For MoTe2 (single layer) I looked for the strain along a shortest lattice vector under uniaxial stress that gives a work function of 4.706 eV, accepting a deviation of up to 0.007 eV. The calculations were done with LDA in GPAW 26.7.0. For this check, calculations are possible at 0, +1.5, +3 and +6 % only, and I cannot add intermediate settings.

A first calculation at 0 % yields 4.688 eV.
I began at one end of the available settings. The value was too low, so the only settings left to try were on one side, and I continued with +3 %. It gave 4.807 eV.
Since the target falls between the values at 0 % and +3 %, I chose +1.5 %, which lies between them, and got 4.721 eV.
I found no setting that works. 0 % and +1.5 % are adjacent settings whose results bracket 4.706 eV, yet both miss it by more than the tolerance. The nearer one is +1.5 %, at 4.721 eV. Linear interpolation puts the target at roughly +0.8 %.

The table below lists every run described above, in the order I made them.

| strain (%) | work function (eV) |
|---|---|
| 0 | 4.688 |
| 3 | 4.807 |
| 1.5 | 4.721 |